Finding the number of layers that gives WMoSe4 (Pmmn) the wanted electron affinity

Task: find the number of layers at which the electron affinity of WMoSe4 (Pmmn) reaches 3.904 eV, within 0.020 eV. We answer this with PBE+D3(BJ) calculations in the unnamed code. Pick the setting from this list: 1, 2, 3 and 5 layers. Other values cannot be run.

The first run is at 1 layer. It gives 3.648 eV. The first setting was at the edge of the range. Its result is too low. The remaining settings all lie on one side of it. Next comes 2 layers, which gives 3.832 eV. The last step went the right way, but not far enough. We go further, to 3 layers. This gives 3.917 eV. This lies within the tolerance. The search took three runs.